We want the strain along [001] under uniaxial stress that brings the density of NiPtSiGe (Pmc2_1) to 10.40 g/cm³. A deviation of up to 0.01 g/cm³ is accepted. The runs use PBEsol, in VASP. The available settings are 0, +1, +2 and +3 %. No others can be run.

A first calculation at +1 % gives 10.46 g/cm³.

The result so far is too high. Physics gives a guide here: stretching a crystal usually lowers its density. Following it, we choose +2 % and obtain 10.43 g/cm³.

A straight line through the last two runs reaches the target at about +3.0 %. The nearest setting available is +3 %. It gives 10.40 g/cm³.

That lies within the tolerance. The search is complete after three runs.